### Setting the in-plane stress of BaBiO3 (C2/m) through control of biaxial strain in the (010) plane

For BaBiO3 (C2/m), the biaxial strain in the (010) plane is sought at which the in-plane stress comes to -5.4 GPa, with a tolerance of 0.5 GPa. Each run uses MACE-MPA-0 as implemented in MACE. The available runs are restricted to the settings -2.4, -1.2, +1.2 and +2.4 %.

A first calculation at +1.2 % gives 2.3 GPa.

The last value was too high. Because more stretching needs more tensile stress, the search continued at -1.2 %, where the value is -2.5 GPa.

The last two results, joined by a straight line, reach the target at roughly -2.7 %. At -2.4 %, the nearest available setting, the result is -5.2 GPa.

This lies within the tolerance, and the search is complete after three runs.